The biaxial strain in the (001) plane at which ZnHgI4 (P-4m2) reaches a target in-plane stress

Which biaxial strain in the (001) plane gives ZnHgI4 (P-4m2) an in-plane stress of −0.7 GPa, within 0.1 GPa? We address this with PET-OMat-S+D3(BJ) calculations in UPET 0.3.1. Calculations are available only at -2.4, -1.2, +1.2 and +2.4 %.

Our first run uses −1.2 % and returns −0.3 GPa.

The current result is too high. It is known that more stretching needs more tensile stress. This points to −2.4 %, which yields −0.7 GPa.

This agrees with the target within the tolerance, and the search ends.